## On the ionisation energy of films with (001) faces and the search for a target value

A crystal with an ionisation energy of 8.37 eV within 0.10 eV is sought among 10 films with (001) faces. The calculations, performed one candidate at a time, employ HSE06@PBE in GPAW 26.7.0. The crystal structures were relaxed beforehand with PBEsol. Earlier calculations provide the band gap for every candidate, as summarised in the following table.

| candidate | crystal structure | film | band gap (eV) |
|---|---|---|---|
| NaBr(001) | rock salt | 11.8 Å | 5.39 |
| ZrO2(001) | rutile | 4.8 Å | 4.36 |
| ZnP2(001) | P4_32_12 | 18.4 Å | 2.13 |
| Na2SO4(001) | Fddd | 15.4 Å | 6.66 |
| ZnO(001) | rock salt | 8.5 Å | 2.53 |
| BiPO4(001) | Cmcm | 10.8 Å | 5.41 |
| RbCl(001) | rock salt | 13.1 Å | 6.08 |
| Ga2O3(001) | C2/m | 11.3 Å | 2.85 |
| Ir2SbAsS2(001) | P2_1 | 5.9 Å | 0.98 |
| Si(001) | diamond | 4.1 Å, H-capped | 2.97 |

Earlier results for films with (001) faces show that those with a larger band gap mostly also have a higher ionisation energy. This tendency guides the choice of candidates.

The initial candidate, Ga2O3(001), returns an ionisation energy of 8.17 eV. This result is too low, so a crystal with a larger band gap is chosen next: Si(001), with a band gap of 2.97 eV. It gives 6.13 eV. For Si(001), the value departed from the target against expectation, so the band gap alone does not determine the outcome. The search proceeds nonetheless. With the result too low, Na2SO4(001) is selected for its larger band gap (6.66 eV). Its calculated value is 8.38 eV. This crystal is therefore the one sought, and the search ends after three runs.